Which of the crystals of space group Cm that contain sulfur reaches the wanted minimum direct gap

This search goes through 11 crystals of space group Cm that contain sulfur until one reaches a minimum direct gap of 0.840 eV within 0.020 eV. Calculations use rVV10 in the unnamed code, one candidate at a time.

Previous calculations provide the volume per atom of every candidate, as listed below.

```
candidate,volume per atom (Å³)
Mo2Te3S,24.7
Sn4Se7S,26.6
W4Te5S3,23.7
W2Mo3Se7S3,20.5
HfSeS,24.3
Mo2Te2SeS,23.2
Zr2Hf3SeS9,23.2
Sn3Pb3Te3SeS2,31.1
ZrSeS,24.6
PtSn2Se3S3,23.7
WMoTe2S2,23.0
```

The choice of candidate follows a trend seen in earlier results for crystals of space group Cm that contain sulfur: a larger volume per atom mostly comes with a smaller minimum direct gap.

For PtSn2Se3S3, the first candidate, the calculated minimum direct gap is 0.925 eV. Since the value is too high, we choose HfSeS, whose volume per atom is larger at 24.3 Å³. The result is 0.843 eV. This is the crystal the search was looking for.